The aim is the biaxial strain in the (0001) plane that brings the minimum optical phonon frequency of Co2NiSi6 (P-3m1) to 64.4 cm⁻¹, within 2.0 cm⁻¹. Calculations with SevenNet-0 in SevenNet answer this. Computations were restricted to -3.6, -2.4, -1.2 and 0 %.

Starting at 0 %, the result is 59.2 cm⁻¹. The first run used an extreme setting and gave a value below the target, so only settings on one side remain. The next is -1.2 %, which gives 69.5 cm⁻¹. The target of 64.4 cm⁻¹ falls between the results for -1.2 % and 0 %, two adjacent settings, and no available setting reaches it within tolerance. The closest run is -1.2 %, giving 69.5 cm⁻¹. Straight-line interpolation puts the target at roughly -0.6 %.